## GaBP2 (R3m): choice of share of Ga replaced by Al for a target band gap

The target is a band gap of 0.388 eV for GaBP2 (R3m), with a tolerance of 0.005 eV. The setting varied is share of Ga replaced by Al. Each run is an LDA calculation in VASP 6.6.1. The geometries used here come from an earlier relaxation with PBE. No setting other than 0, 33.3, 66.7 and 100 % is open for a run.

Starting at 100 % gives a value of 0.483 eV. The first run sat at the edge of the available settings. It came out too high. Settings on only one side are left to try. The run with 33.3 % gives 0.437 eV.

The direction was right, the distance too short. A run at 0 % gives 0.389 eV. The search ends here, after three runs. The result is within the tolerance.

Runs, in the order performed:

```
share replaced (%),band gap (eV)
100,0.483
33.3,0.437
0,0.389
```